## Selection from crystals that contain arsenic on the basis of effective hole mass

Which of 12 crystals that contain arsenic has an effective hole mass of 0.145 mₑ, within 0.010 mₑ? Candidates are calculated one by one, using WC in GPAW. The crystal structures were relaxed beforehand with r2SCAN.

The table below lists the band gap of every candidate, as obtained in earlier calculations.

| candidate | band gap (eV) |
|---|---|
| Ga2InAsP2 (I-4m2) | 0.663 |
| Al4As3P (Pmm2) | 1.193 |
| Al3Ga3Sb2As4 (Cm) | 0.581 |
| Al2Ga6AsP7 (P3m1) | 1.199 |
| Al2GaSb2As (Imm2) | 0.492 |
| SrMg2AsP (P4mm) | 1.586 |
| MgSnAsP (I2_12_12_1) | 0.820 |
| Al2SbAs (Pmn2_1) | 0.781 |
| Al5AsP4 (Cm) | 1.362 |
| Al3SbAs2 (Cm) | 0.976 |
| Ga3In3AsP5 (P3m1) | 0.522 |
| Al3GaSb2As2 (Pm) | 0.298 |

Earlier results for crystals that contain arsenic show that those with a larger band gap mostly have a larger effective hole mass. This guides the choice of candidates.

The first calculation, for Al4As3P, yields 0.277 mₑ. Being too high, this points towards a smaller band gap. The candidate Al2SbAs, with a band gap of 0.781 eV, gives 0.334 mₑ. Contrary to the rule of thumb, Al2SbAs took the value further from the target, which shows that more than the band gap is involved. Since the value is too high, the search moves to a smaller band gap and takes Al3GaSb2As2 (0.298 eV), which yields 0.147 mₑ. That identifies the crystal sought. The search is complete after three runs.